Searching among films with (100) faces for a target ionisation energy

This part of the report searches 8 films with (100) faces for one with an ionisation energy of 5.50 eV, within 0.10 eV, and the ionisation energy of each candidate is calculated in turn with PBE in CP2K 2026.2. Before these calculations, the structures of the crystals had been relaxed with a different method, PBEsol. From earlier calculations, the band gap is available for every candidate, as shown in the following table.

```
candidate      crystal structure   film  band gap (eV)
ScTaO4(100)                 Cmmm  6.7 Å            1.4
Zr4As4C(100)              I4/mmm  9.3 Å            0.3
AlGa4Bi5(100)               Imm2  9.0 Å            0.2
Si2GeC(100)               Pmn2_1  6.7 Å            0.4
BaLiTeF(100)              P4/nmm  6.7 Å            1.6
Ag3PS4(100)               Pmn2_1  7.5 Å            2.1
ScNbO4(100)               Pmn2_1  5.1 Å            3.2
YNbO4(100)                  P2_1  5.1 Å            2.8
```

Previous results for films with (100) faces reveal a tendency for a larger band gap to accompany a higher ionisation energy, and the candidates were chosen with this in mind.

Starting with Zr4As4C(100), the ionisation energy comes out as 4.47 eV. The result is too low, which points to a larger band gap. The next candidate is therefore ScTaO4(100), with a band gap of 1.4 eV, and it gives 6.99 eV. A linear estimate from the last two results places the target near a band gap of 0.7 eV. Among the candidates left, Si2GeC(100) is closest at 0.4 eV, and its result is 4.97 eV. Because none of the untried candidates has a band gap between 0.4 eV and 1.4 eV, which is where the results and the search rule place the wanted crystal, we stopped after three runs. The closest value belonged to Si2GeC(100), namely 4.97 eV.